# Search among crystals of the CdI2 type for a set maximum atomic spin moment

Question: which of 8 crystals of the CdI2 type has a maximum atomic spin moment of 0.758 μB, within 0.080 μB? The maximum atomic spin moment is calculated for one candidate at a time, with LDA (VWN) in FLEUR. Relaxation of the structures was done separately, with PBEsol, before the runs listed here. Listed here: density of states near the Fermi level for every candidate, taken from earlier calculations.

```
candidate  DOS within 0.2 eV of the Fermi level (states/eV per atom)
Fe2Pd                                                           1.16
Fe2Pt                                                           1.21
FeNi2                                                           1.00
Ni2Pd                                                           1.73
Ni2Pt                                                           1.64
Co2Pd                                                           0.87
Fe2Ni                                                           1.38
MnFe2                                                           1.64
```

Among crystals of the CdI2 type, a higher density of states near the Fermi level mostly goes with a smaller maximum atomic spin moment, according to earlier results. The choice follows this.

Starting with Fe2Ni, the maximum atomic spin moment comes out at 2.219 μB. To bring the value down, Ni2Pd is chosen (density of states near the Fermi level 1.73 states/eV per atom, higher). Result: 0.725 μB. This is the crystal that was looked for, so the search stops here.